## A search among crystals that contain nickel for a given density

We look among 16 crystals that contain nickel for one with a density of 18.3 g/cm³, within 0.2 g/cm³. The density is calculated for one candidate at a time, with PBE in CP2K 2026.2. The mean atomic mass is known for every candidate. It is listed below.

| candidate | structure | mean atomic mass (u) |
|---|---|---|
| Zr2ZnAl2Ni | C2/m | 60.08 |
| FeNiB | Fmmm | 41.78 |
| Ti2V2NiSi3 | Pm | 42.57 |
| Co3NiSi8 | I4/mmm | 38.35 |
| FeNi | R-3m | 57.27 |
| Ni2Ag3 | P-3m1 | 88.20 |
| Al4Ni3Pt | R3 | 59.89 |
| Al2Ni | I4/mmm | 37.55 |
| ZrHfNbNiSi4 | Pm | 66.71 |
| Ni2IrRuSi4 | Pm | 65.38 |
| NiPt3 | Cu3Au type | 160.98 |
| ZrNiSi2Ge2 | F222 | 58.56 |
| ZnNiCu2 | P4/mmm | 62.79 |
| SrZrNi4Si4 | P4mm | 52.60 |
| CoNi2PdGe4 | Pm | 71.66 |
| Co2NiRuSi8 | R3m | 41.86 |

The choice follows a trend from earlier results for crystals that contain nickel: where the mean atomic mass is higher, the density is mostly higher. We start with ZnNiCu2. It gives 8.6 g/cm³. Below the target, the search moves to a higher mean atomic mass and takes NiPt3 (160.98 u). This gives 18.3 g/cm³. This crystal matches the target of 18.3 g/cm³. No further candidates are needed.